The aim is to find, among 12 crystals of three elements, a crystal whose density is 8.7 g/cm³ to within 0.2 g/cm³. The density was computed with PBE in ABINIT, one candidate at a time.

For all candidates, the mean atomic mass is already known. The values are given in the following table.

| candidate | mean atomic mass (u) |
|---|---|
| GeSnTe2 (P4/mmm) | 112 |
| BaTiO3 (Amm2) | 47 |
| SrSnO3 (Imma) | 51 |
| Al2InP3 (P3m1) | 44 |
| HgHF (half-Heusler) | 74 |
| InB3As4 (P-43m) | 56 |
| MgCd2S3 (P6_3mc) | 58 |
| Nb6SnSb (Pm-3) | 100 |
| SrSnO3 (I4/mcm) | 51 |
| AlTlH4 (I4/mcm) | 39 |
| Zr2GeO6 (C222) | 39 |
| Na2NiO2 (I4/mmm) | 27 |

For crystals of three elements, earlier results indicate that the density is mostly higher where the mean atomic mass is higher. The choice of candidates follows this trend.

1. The first candidate is Zr2GeO6, whose density comes out as 2.9 g/cm³.
2. Since the result is too low, we moved to a higher mean atomic mass and calculated Nb6SnSb (100 u), obtaining 8.8 g/cm³.

That matches the target of 8.7 g/cm³, so this is the crystal sought, found after two runs.